Using the unnamed code with r2SCAN, I determine at which strain along [100] under uniaxial stress the volume per atom of Ni2AsBr (P-4m2) is 18.77 Å³, to within 0.02 Å³. The set of settings I can compute is fixed to 0, +1.2, +2.4 and +3.6 %, and no other setting can be checked.

I begin with a run at 0 % and obtain 18.49 Å³. So far the value is too low. It is known that stretching a crystal usually gives it more volume. I therefore choose +2.4 % as the next setting and obtain 18.76 Å³. This is close enough to 18.77 Å³, so no further run is needed.